Using PBE in VASP 6.6.1, we look for the thickness of a film with (100) faces at which GeO2 (rutile) has a minimum direct gap of 2.2 eV, give or take 0.1 eV. The available settings are 4.5, 6.7, 9 and 11.2 Å. Calculations at any other setting cannot be requested.

A first run at 9 Å yields 1.9 eV. That falls short of the target. To learn which way to move, we run a second calculation at 4.5 Å and obtain 2.6 eV. The target lies between the results at 4.5 Å and 9 Å, so the next run is at 6.7 Å, between the two. It gives 2.2 eV. Since this is close enough to 2.2 eV, within the tolerance, no further runs are needed. The search took three runs in total.